The Fermi velocity is to be calculated, candidate by candidate, for 10 crystals that contain oxygen until one matches 1.858 ×10⁵ m/s within 0.200 ×10⁵ m/s. All runs use LDA in Quantum ESPRESSO. The candidates and their volume per atom, as obtained in earlier calculations, are:

```
candidate         volume per atom (Å³)
WO2F (P4/mmm)                     14.1
CdCuO2 (P3m1)                     12.9
WClO2 (P4/mmm)                    16.9
BaPdO2 (P4/mmm)                   15.2
CuO (rock salt)                    8.8
CoO (rock salt)                    8.5
HfTiCO (P4/mmm)                   10.5
Ag2O (CdI2 type)                  13.1
CdO (rock salt)                   12.6
WO2 (fluorite)                     9.6
```

Guided by earlier results for crystals that contain oxygen, in which the Fermi velocity is mostly higher where the volume per atom is larger, the search proceeds accordingly. The first candidate is WO2, with a Fermi velocity of 2.204 ×10⁵ m/s. This is too high, so a crystal with a smaller volume per atom follows: CuO, with 8.8 Å³. It gives 4.918 ×10⁵ m/s. The result for CuO moved away from the target, against the rule of thumb, so volume per atom does not account for everything. To lower the result, the search moves to a smaller volume per atom with CoO (8.5 Å³), which gives 1.751 ×10⁵ m/s. With the target of 1.858 ×10⁵ m/s met, this crystal is the one sought, found after three runs.